## Selecting one of the crystals of space group C222 that contain arsenic by its band gap

Which of 12 crystals of space group C222 that contain arsenic has a band gap of 0.254 eV, within 0.060 eV? The band gap is calculated for one candidate at a time, with r2SCAN in GPAW. The table lists the candidates with their formation energy. The values come from earlier calculations.

| candidate | formation energy (eV/atom) |
|---|---|
| Al3SbAs2 | -0.487 |
| Al6SbAs4P | -0.573 |
| CdHg3As8 | -0.027 |
| AlGa5As6 | -0.487 |
| In4Cu2AsPSe4 | -0.499 |
| CdHgAs2P2 | -0.059 |
| In6AsP5 | -0.387 |
| Cd3HgAs8 | -0.109 |
| Al6AsP5 | -0.733 |
| AlGaInSb2As | 0.043 |
| In3As2P | -0.391 |
| Al4Cu2AsPSe4 | -0.725 |

In crystals of space group C222 that contain arsenic, the formation energy and the band gap mostly move in opposite directions, as earlier results show. Those with a higher formation energy thus tend to have a smaller band gap. This guided the search.

The search begins with In3As2P, which gives 0.394 eV. The value is too high. The search moves to a higher formation energy. In6AsP5, with -0.387 eV/atom, gives 0.864 eV. The value for In6AsP5 moved away from the target, against expectation. The formation energy is therefore not the whole story. The search goes on. Since the value lies above the target, we choose a higher formation energy and calculate Cd3HgAs8 (-0.109 eV/atom), which gives 0.253 eV. This crystal is the one sought. The search needed three runs in total.